The aim of this search is to find which of 13 crystals of two elements has a shear modulus of 13 GPa, within 2 GPa. The shear modulus is calculated with WC in GPAW for one candidate at a time.

Earlier calculations provide the volume per atom of each candidate, and the table below summarises them.

| candidate | structure | volume per atom (Å³) |
|---|---|---|
| MgTe | zinc blende | 33.4 |
| PtSe | rock salt | 17.9 |
| LiHg | CsCl type | 17.7 |
| InP | wurtzite | 25.3 |
| BP | wurtzite | 11.6 |
| Si3Ge | P-4m2 | 20.7 |
| HfZn | CsCl type | 17.3 |
| CdTe | wurtzite | 33.9 |
| AlP | wurtzite | 20.5 |
| GaP | wurtzite | 20.6 |
| YZn | CsCl type | 21.8 |
| Mg2Sn | antifluorite | 25.5 |
| ScN | zinc blende | 14.2 |

Among crystals of two elements, earlier results show that those with a larger volume per atom mostly have a lower shear modulus. This trend guided the choice of candidates.

The first candidate is InP, and its shear modulus comes out as 32 GPa. With the result too high, Mg2Sn is chosen next for its larger volume per atom of 25.5 Å³. It gives 29 GPa. Since the result lies above the target, the next candidate should have a larger volume per atom. This is MgTe, with 33.4 Å³, and its calculation gives 11 GPa. This crystal therefore meets the target of 13 GPa, and no further candidates need to be examined.